**The share of As replaced by Sb at which GaAl3As4 (Amm2) attains a given lattice parameter c**

At what share of As replaced by Sb does the lattice parameter c of GaAl3As4 (Amm2) come to 11.75 Å, within 0.05 Å? This is settled by calculations with PET-OMat-S in UPET. No settings other than 0, 25, 50, 75 and 100 % were accessible to the calculations.

At 75 %, the first run yields 12.21 Å. Since the value is too high and one run leaves the direction open, the next run is at 25 %, giving 11.74 Å. The result meets the target of 11.75 Å within the tolerance, so the search stops here.